I want to find, among 11 crystals of space group Cm, one with an effective electron mass of 0.342 mₑ within 0.020 mₑ. Each candidate is calculated separately with r2SCAN in GPAW 26.7.0. From earlier calculations, the candidates have the following band gaps.

| candidate | band gap (eV) |
|---|---|
| MgZnCd2Te4 | 1.62 |
| SnPb2Te2Se | 0.62 |
| Al3Ga4As7 | 1.63 |
| Cd6TeSe4S | 0.85 |
| LuNb2AlO8 | 3.59 |
| Ga3In2As5 | 0.46 |
| AlIn3N4 | 0.72 |
| Y3ScZrHfO10 | 4.86 |
| HfSi2SnO8 | 3.88 |
| MgCd2HgTe2S2 | 0.52 |
| Al6Sb3AsP2 | 0.93 |

Among crystals of space group Cm, a larger band gap has mostly gone with a larger effective electron mass in earlier results, and this guides my choice.

I begin with LuNb2AlO8 and get an effective electron mass of 1.256 mₑ.

Too high. I move to a smaller band gap and choose MgCd2HgTe2S2 (0.52 eV), which gives 0.130 mₑ.

I draw a straight line through the last two results. It meets the target at a band gap near 1.10 eV, so I take Al6Sb3AsP2, with 0.93 eV, and get 0.344 mₑ.

That matches the target of 0.342 mₑ within the tolerance, so I stop here.